# Setting the density of TiNiSn (half-Heusler) by adjusting the share of Ti replaced by Zr

Using PBEsol as run in VASP 6.6.1, calculations are performed for TiNiSn (half-Heusler) at several values of the share of Ti replaced by Zr until its density lies within 0.030 g/cm³ of 7.595 g/cm³. For this question, the available settings are 0, 25, 50, 75 and 100 %. Runs at any setting in between cannot be made.

As a starting point, a run at 50 % yields 7.683 g/cm³. With the value above the target and only one run available, it is not clear in which direction to proceed, so the setting is tried at 75 % as well. This gives 7.829 g/cm³. By a linear estimate from the two most recent runs, the target lies at about 35 %. The calculation at the nearest available setting, 25 %, gives 7.542 g/cm³. The target of 7.595 g/cm³ lies between the results for 25 % and 50 %, which are neighbouring settings, yet neither result falls within the tolerance. The closest is 25 %, with 7.542 g/cm³. A straight line between the two results reaches the target at about 34 %.